**Search among films that contain sulfur for a target ionisation energy**

Which of 10 films that contain sulfur has an ionisation energy of 4.192 eV, within 0.060 eV? To answer this, I calculated the ionisation energy of one candidate after another with PBE in PySCF 2.15.1. Before these calculations, I relaxed all structures with PBEsol. Each candidate's band gap was already available from earlier calculations. I list them here.

| candidate | crystal structure | film | band gap (eV) |
|---|---|---|---|
| SnS2(001) | Fd-3m | 5.2 Å | 1.18 |
| SnPbTeS(11-20) | R3m | 4.3 Å | 1.16 |
| Pb2TeS(11-20) | R-3m | 8.7 Å | 1.07 |
| PbS(001) | rock salt | 14.8 Å | 0.74 |
| TlBiS2(11-20) | R-3m | 8.2 Å | 1.44 |
| ZnS(110) | zinc blende | 15.2 Å | 2.37 |
| CdHgS2(11-20) | – | 8 Å, S at the surface | 1.47 |
| CdS(11-20) | wurtzite | 10.3 Å | 1.83 |
| CdHgSeS(11-20) | – | 8 Å, Se at the surface | 1.45 |
| KLiZnS2(100) | I-4m2 | 5.9 Å | 1.38 |

Among films that contain sulfur, a larger band gap has mostly gone with a higher ionisation energy in earlier results, and I chose candidates accordingly.

Starting with SnPbTeS(11-20), I obtain 4.501 eV. The value is above the target. Moving to a smaller band gap, I calculated Pb2TeS(11-20), whose band gap is 1.07 eV, and found 4.650 eV. Contrary to expectation, Pb2TeS(11-20) ends up further from the target, a reminder that the band gap is not all that counts. I continued from this point. Since the result exceeds the target, the next candidate has a smaller band gap. I took PbS(001) (0.74 eV) and obtained 4.167 eV. This crystal is therefore the one I was looking for.